Calculations with HSE06@PBE in GPAW 26.7.0 were used to determine the number of layers for which GeS (Pnma) reaches a minimum direct gap of 2.167 eV, within 0.030 eV. The crystal structures had been relaxed beforehand with rVV10. Calculations are available only at 1, 2, 3 and 5 layers, so the answer is limited to these settings.

At 2 layers, the starting point, the result is 2.274 eV.

This is too high, and since one run does not show which way to go, we made a second run at 3 layers, which gives 2.164 eV. The result falls within the tolerance, so no further runs are needed. In total the search took two runs.